# ScAlGa4In2Se12 (P1) and biaxial strain in the (010) plane: a step-by-step search for a wanted volume per atom

The task is to find the biaxial strain in the (010) plane at which ScAlGa4In2Se12 (P1) has a volume per atom of 23.427 Å³, give or take 0.020 Å³. We use PBEsol in the unnamed code and try one setting after another. Only -1.5, -0.75, 0, +0.75 and +1.5 % are available as settings for the runs, and any answer must be chosen from among them.

The first run is made at 0 % and gives a value of 23.518 Å³. Because the current value is too high, we need to push it the other way. Here a basic physical fact helps: stretching a crystal usually gives it more volume. Following it, we choose -0.75 % and obtain 23.434 Å³. This is close enough to 23.427 Å³ to count as a match, so no further runs are needed. In total we made two runs.